At which strain along [001] under uniaxial stress does the mean nearest-neighbour distance of CoSi (P2_13) reach 2.3036 Å, within 0.0010 Å? Calculations with PET-OMat-S in UPET 0.3.1 answer this. Runs can only be done at -3, -2, -1 and 0 %. Nothing in between is available.

Starting at 0 %, the calculation returns 2.3068 Å.

The value so far is too high. Since stretching a crystal usually moves its atoms apart, the next run moves to −2 %, which gives 2.2982 Å.

The linear estimate from the last two runs puts the target near −0.7 %. We run at −1 %, the closest setting, and obtain 2.3042 Å.

The search ends at −1 %, where the value of 2.3042 Å meets the target of 2.3036 Å.

For reference, the runs are collected here in the order in which they were carried out.

```
strain (%)  mean nearest-neighbour distance (Å)
0                                        2.3068
−2                                       2.2982
−1                                       2.3042
```